The electron affinity of AuBr (single layer) should come to 3.29 eV, within 0.01 eV. The question is which biaxial strain in its plane achieves this, and PBE calculations in VASP settle it. The calculations could be run only at -1, 0, +1 and +2 %.

At 0 %, the first calculation yields 3.25 eV. This falls short of the target. With only one run, the right direction is unknown. A second run at -1 % gives 3.29 eV. That counts as a match for 3.29 eV. The search stops after two runs.